On the biaxial strain in the (10-10) plane required for a target minimum direct gap in Mg2AsI (P3m1)

The question addressed here is at which biaxial strain in the (10-10) plane the minimum direct gap of Mg2AsI (P3m1) equals 1.536 eV to within 0.004 eV. Calculations with PBE in VASP 6.6.1 are used to answer it. The available runs are restricted to the settings -2.25, -1.5, -0.75 and 0 %.

A first calculation at 0 % gives 1.501 eV. Because the initial run was made at the extreme setting and its value was too low, the search could continue in one direction only. At -1.5 % the value is 1.561 eV. From the last two runs, a linear estimate puts the target at approximately -0.88 %. The next run is therefore at -0.75 %, the nearest setting available, and gives 1.534 eV. With this result the target of 1.536 eV is met within the tolerance, and the search ends.